Au2PTe3I2 (Pm): finding the biaxial strain in the (001) plane for a given density

We seek the biaxial strain in the (001) plane at which Au2PTe3I2 (Pm) has a density of 7.248 g/cm³ (tolerance 0.010 g/cm³). The density is calculated with PBE, using VASP. Restrict the search to -2, -1, 0, +1 and +2 %, since these are the only settings at which runs can be carried out.

We start at 0 % and obtain 7.194 g/cm³. The current result is too low. Given that stretching a crystal usually lowers its density, -2 % is the sensible next choice, and it yields 7.290 g/cm³. A straight line through the two latest results meets the target near -1.1 %, so the next run is at -1 %: 7.251 g/cm³. That is close enough to the target, so we stop here.

The following table sets out each run in turn, in the order in which the calculations were made.

| strain (%) | density (g/cm³) |
|---|---|
| 0 | 7.194 |
| -2 | 7.290 |
| -1 | 7.251 |